**Searching over the biaxial strain in the (001) plane for a target density in FeOF (Pmn2_1)**

The task is to find the biaxial strain in the (001) plane at which FeOF (Pmn2_1) has a density of 4.763 g/cm³, allowing a deviation of 0.007 g/cm³. To do so, we perform calculations with r2SCAN in VASP. The available settings are limited to -3.6, -2.4, -1.2 and 0 %, and the answer must be sought among these.

Our starting point is 0 %, which gives 4.629 g/cm³. Our result is too low, and we use what is known to decide the next step. As stretching a crystal usually lowers its density, the appropriate setting is −2.4 %. With it we obtain 4.713 g/cm³. The last two runs define a straight line, which crosses the target at approximately −3.8 %. At the nearest available setting, −3.6 %, we obtain 4.763 g/cm³. With 4.763 g/cm³ at −3.6 %, the target has been met. We needed three runs altogether.